Using r2SCAN in the unnamed plane-wave code, we search for the biaxial strain in the plane normal to [111] at which the volume per atom of Pt (fcc) comes to 15.05 Å³, allowing a deviation of 0.01 Å³. The setting must come from the list -2.39, -2.24, 0, +0.45 and +1.32 %, as these are the only values at which a run is possible.

The first run, at 0 %, gives 15.29 Å³.
So far the value is too high. Given that stretching a crystal usually gives it more volume, the search turns to -2.39 %, where the calculation yields 15.03 Å³.
A straight line through the two latest runs meets the target near -2.21 %. The closest setting on offer is -2.24 %. It returns 15.05 Å³.
This meets the target 15.05 Å³ within the tolerance and ends the search after three runs.